We set out to find which of 11 crystals of space group P3m1 that contain selenium has a band gap of 0.48 eV, within 0.07 eV, calculating the band gap with PBE in FLEUR for one candidate at a time. The structures used here were relaxed beforehand with PBEsol.

Below, each candidate appears with its mean atomic mass, which was available from the outset.

```
candidate,mean atomic mass (u)
MgZnSe2,61.9
Cd2HgSeS2,94.8
NaSbTeSe,87.8
Zn4TeSeS2,66.5
Sn2SeS,87.1
MgCd5Te3Se3,100.5
HgCdSe2,117.7
HgPb2SeS2,126.3
MgCdSe2,73.7
MgHgSe2,95.7
Mg3CdSeS3,45.1
```

Among crystals of space group P3m1 that contain selenium, a higher mean atomic mass has generally gone together with a smaller band gap in earlier results, so the search was steered accordingly.

For HgPb2SeS2, the first candidate, the band gap turned out to be 0.24 eV.

The result was too low. We therefore chose a candidate with a lower mean atomic mass, HgCdSe2 with 117.7 u, and obtained 0.00 eV.

With HgCdSe2, the result moved away from the target instead of toward it, a reminder that the mean atomic mass does not decide everything. The search continued. Since the value lay below the target, the next candidate was MgCd5Te3Se3, which has a lower mean atomic mass of 100.5 u, and its calculation returned 0.45 eV.

The search therefore stopped with this crystal as the one being looked for.